A crystal with a degree of spin polarisation near the Fermi level of 47 % (tolerance 3 %) is sought among 8 crystals of space group P6_3/mmc. Each candidate is calculated in turn, using r2SCAN in VASP. Prior to these calculations, all structures had been relaxed with PBE.

Already available for all candidates is the mean atomic mass:

| candidate | mean atomic mass (u) |
|---|---|
| MnGaPt | 106.58 |
| TiCuBi | 106.80 |
| MnPtGe | 107.55 |
| MnInPt | 121.61 |
| TiHI | 58.59 |
| Mn3Ga | 58.63 |
| InCoO3 | 44.35 |
| BaVSe3 | 85.04 |

The selection was guided by earlier results for crystals of space group P6_3/mmc, according to which those with a higher mean atomic mass mostly have a lower degree of spin polarisation near the Fermi level.

For TiHI, taken first, the degree of spin polarisation near the Fermi level is found to be 100 %.

This is too high, so a crystal with a higher mean atomic mass is taken next: MnGaPt, with 106.58 u. It gives 0 %.

The target corresponds, by a straight line through the two latest results, to a mean atomic mass of about 84.02 u. BaVSe3 is closest at 85.04 u. It gives 84 %.

No untried candidate lies between 85.04 u and 106.58 u in mean atomic mass, which is the range indicated for the wanted crystal by the results and the search rule. The search was therefore stopped after three runs. Closest value recorded: 84 %, for BaVSe3.